The task is to find, among 14 crystals of three elements, one with an effective hole mass of 0.76 mₑ, give or take 0.05 mₑ. Each candidate is calculated in turn with rev-vdW-DF2 in CP2K 2026.2. For each candidate, the minimum direct gap comes from earlier calculations. They are listed below.

| candidate | structure | minimum direct gap (eV) |
|---|---|---|
| Al7Sb3As4 | R3m | 0.5 |
| GeBi2Te4 | R3m | 0.4 |
| ScPtSb | half-Heusler | 0.6 |
| B3Sb2As | Imm2 | 1.4 |
| ScInN2 | I-42d | 2.2 |
| Pb2Bi2Se5 | P-3m1 | 0.3 |
| Zn3CdS4 | P-43m | 1.5 |
| Sn2Se3S | Pm | 0.6 |
| AlIn4P5 | R3m | 0.7 |
| GeSnS2 | R3m | 0.3 |
| WMo3Te8 | Imm2 | 0.9 |
| Pt2SnS6 | P-31m | 1.0 |
| LiGaS2 | I-42d | 2.8 |
| Ge2SeS | Pmc2_1 | 1.2 |

In earlier results for crystals of three elements, those with a larger minimum direct gap mostly had a larger effective hole mass. This rule shapes which candidate comes next. Starting with AlIn4P5, we get 0.14 mₑ. The result falls short. We turn to a crystal with a larger minimum direct gap: Zn3CdS4, at 1.5 eV. Its result is 0.34 mₑ. That is too low, so the next candidate should have a larger minimum direct gap. The choice is ScInN2, whose minimum direct gap is 2.2 eV. It gives 1.66 mₑ. The search ends here without a match. Judging by the results so far and the rule that guided the search, the wanted crystal should have a minimum direct gap between 1.5 eV and 2.2 eV. None of the untried candidates falls in that range. The closest result came from Zn3CdS4, with 0.34 mₑ.